We want the share of Se replaced by S at which the band gap of MoTeSe (single layer) comes to 1.278 eV, give or take 0.010 eV. Calculations with PBEsol in the unnamed plane-wave code should tell us. For this study, runs are limited to 0, 25, 50, 75 and 100 %, with nothing in between.

The first run, at 75 %, gives 1.229 eV. That is too low, and one run does not show which way to move, so the second run goes at 50 %. It gives 1.278 eV. That result is within the tolerance, which wraps up the search after two runs.